The aim here is to find the pressure that gives NbMoSeS3 (P3m1) a volume per atom of 17.0 Å³, within 0.1 Å³. I ran the calculations with PBE+D3(BJ) in GPAW 26.7.0. Runs can be done at 0, 1.5, 3 and 6 GPa and at no other setting.

I began with a run at 0 GPa and got 18.5 Å³. The current value is too high. Pressure lowers the volume per atom, so I chose 1.5 GPa as the next setting. It gave 18.0 Å³. The last step went the right way but not far enough, so I went on to 3 GPa. It gave 17.6 Å³. Drawing a straight line through the last two results, I expected the target near 5.3 GPa. The closest setting I could use was 6 GPa, which gave 17.0 Å³. Since this lies within the tolerance, no further runs were needed. The search took four runs in total.